Which of 10 crystals that contain nitrogen reaches a band gap of 1.275 eV, within 0.100 eV, is settled by calculation. With HSE06@PBE in GPAW, the candidates are treated one at a time. The geometry of each crystal comes from an earlier relaxation with PBE, which is a different method from the one used here.

Before any calculation, we have the mean atomic mass of each candidate, as listed below.

```
candidate,mean atomic mass (u)
Li5NCl2 (P2/m),15.0
Zn2SiGeN4 (Pc),35.9
AlBPN (P3m1),20.7
Al2GaBN4 (Fmm2),23.8
GeSn2N4 (I-42d),52.3
Ga3InN4 (P3m1),47.5
Sr2HN (R-3m),47.6
Al3BN4 (Pm),18.5
YN (rock salt),51.5
Ga2B2PN3 (Cm),29.3
```

Within crystals that contain nitrogen, earlier results show a higher mean atomic mass mostly paired with a smaller band gap, and this is what guides the choice here.

For Ga2B2PN3, the first candidate, the calculation gives a band gap of 2.010 eV.

The result lies above the target. We therefore turn to a crystal with a higher mean atomic mass, namely Zn2SiGeN4 (35.9 u), and obtain 3.868 eV.

Against expectation, Zn2SiGeN4 ends up further from the target. The mean atomic mass is a guide, not a law, and the search continues. Since the value is too high, the next candidate is YN, with a higher mean atomic mass of 51.5 u. Its result is 1.255 eV.

This crystal satisfies the search, which ends here after three runs.